Finding the biaxial strain in the (100) plane that gives HfSnO4 (Pmma) a chosen mean nearest-neighbour distance

We want the mean nearest-neighbour distance of HfSnO4 (Pmma) at 1.98 Å, within 0.01 Å. Calculations with PBEsol in SIESTA 5.4.2 tell us which biaxial strain in the (100) plane achieves this. Here the calculation accepts only a few settings, namely -4.5, -3, -1.5 and 0 %.

At -4.5 %, our first run yields 1.92 Å. So far the result is too low. We know that stretching a crystal usually moves its atoms apart. This points us to -3 %, and the run there gives 1.94 Å.

The last two runs, joined by a straight line, put the target at about 0.0 %. We take 0 % as the nearest setting and find 1.98 Å. With this value inside the tolerance, the search is complete after three runs.